## Which biaxial strain in the (10-10) plane gives InSe (R3m) the wanted volume per atom

Finding the biaxial strain in the (10-10) plane at which the volume per atom of InSe (R3m) is 30.1 Å³, within 0.1 Å³, took several HSE06+D3 calculations in VASP, which I describe below. The settings open to us are -2.4, -1.2, 0, +1.2 and +2.4 %, and no other values can be run.

My starting point was +1.2 %, and the result there was 30.7 Å³. Since the value was too high and stretching a crystal usually gives it more volume, the sensible next step was -1.2 %. It gave 29.5 Å³. A straight line through the last two runs reaches the target at about 0.0 %, and the nearest setting available is 0 %, which gave 30.1 Å³. Since this lies within the tolerance, the search was complete after three runs.

Below is the full list of those runs, kept in the order in which they were made.

```
strain (%),volume per atom (Å³)
1.2,30.7
-1.2,29.5
0,30.1
```